A target ionisation energy among films with (11-20) faces that contain sulfur

This exercise looks for an ionisation energy of 5.915 eV, within 0.070 eV, among 15 films with (11-20) faces that contain sulfur. Candidates are run one after the other with PBEsol in VASP 6.6.1. The table below lists the band gap of each candidate from earlier calculations.

```json
[
  {"candidate": "KBiS2(11-20)", "crystal structure": "R-3m", "film": "10.2 Å", "band gap (eV)": 1.192},
  {"candidate": "SnPbSeS(11-20)", "crystal structure": "R3m", "film": "8.4 Å", "band gap (eV)": 0.891},
  {"candidate": "CdSiCS(11-20)", "crystal structure": "P3m1", "film": "6.7 Å", "band gap (eV)": 0.996},
  {"candidate": "SnPbTeS(11-20)", "crystal structure": "R3m", "film": "6.5 Å", "band gap (eV)": 0.358},
  {"candidate": "Zn3BeSeS3(11-20)", "crystal structure": "R3m", "film": "3.8 Å", "band gap (eV)": 3.111},
  {"candidate": "Zn3Cd2Se2S3(11-20)", "crystal structure": "R3m", "film": "4.0 Å", "band gap (eV)": 2.467},
  {"candidate": "Ge4SnTe2S3(11-20)", "crystal structure": "R3m", "film": "6.0 Å", "band gap (eV)": 0.495},
  {"candidate": "HgPbTeS(11-20)", "crystal structure": "R3m", "film": "9.6 Å", "band gap (eV)": 1.124},
  {"candidate": "Zn2BeSeS2(11-20)", "crystal structure": "P3m1", "film": "5.6 Å", "band gap (eV)": 2.072},
  {"candidate": "MgZn2HgS4(11-20)", "crystal structure": "P3m1", "film": "7.8 Å", "band gap (eV)": 1.981},
  {"candidate": "Zn2CdSe2S(11-20)", "crystal structure": "P3m1", "film": "10.1 Å", "band gap (eV)": 1.677},
  {"candidate": "NaS(11-20)", "crystal structure": "P6_3/mmc", "film": "6.7 Å", "band gap (eV)": 1.276},
  {"candidate": "MgHg2SeS2(11-20)", "crystal structure": "P3m1", "film": "8.4 Å", "band gap (eV)": 1.234},
  {"candidate": "Zn3Hg2S5(11-20)", "crystal structure": "–", "film": "8 Å, S at the surface", "band gap (eV)": 1.517},
  {"candidate": "YTlS2(11-20)", "crystal structure": "R-3m", "film": "7.9 Å", "band gap (eV)": 1.797}
]
```

Earlier results for films with (11-20) faces that contain sulfur suggest a rule. Those with a larger band gap mostly show a higher ionisation energy, and this steers the choice.

The first candidate is YTlS2(11-20). Its ionisation energy comes out as 4.700 eV. The result falls short of the target. We pick a crystal with a larger band gap, Zn3BeSeS3(11-20) at 3.111 eV, and obtain 6.197 eV. The value is too high. Zn3Cd2Se2S3(11-20), with a smaller band gap of 2.467 eV, comes next and gives 6.012 eV. Drawing a straight line through the last two results gives a band gap of about 2.129 eV for the target. Next, then, is Zn2BeSeS2(11-20) (2.072 eV), with 5.984 eV. The result matches the target of 5.915 eV, so this is the crystal sought. The search ends after four runs.